### Tuning the density of ZnS (R3m) by biaxial strain in the (11-20) plane

For ZnS (R3m), we search for the biaxial strain in the (11-20) plane that gives a density of 4.08 g/cm³ within 0.01 g/cm³. The runs use PBE in VASP. Calculations are available only at -1.5, 0, +1.5 and +3 %.

The search begins at +1.5 %, with a result of 3.93 g/cm³. The value so far is too low. Since stretching a crystal usually lowers its density, the next run uses 0 %. It gives 4.01 g/cm³.

A straight line through the last two runs reaches the target at about -1.3 %. The nearest available setting is -1.5 %. It gives 4.08 g/cm³. The target is reached within the tolerance. In total, three runs were made.

The following table gives every run in sequence.

```
strain (%)  density (g/cm³)
1.5                    3.93
0                      4.01
-1.5                   4.08
```